The task: find the pressure that gives Ga2GeTe4 (R-3m) a mean nearest-neighbour distance of 2.7284 Å, within 0.0008 Å. We calculate with r2SCAN+D3(BJ) in VASP 6.6.1. Our data set gives results at 0, 1.5, 3 and 4.5 GPa only.

We begin with 0 GPa. This gives 2.7409 Å. Here pressure usually brings the atoms closer together. Our result is too high, so 3 GPa is the sensible next step. It yields 2.7280 Å. This is close enough. We end the search here.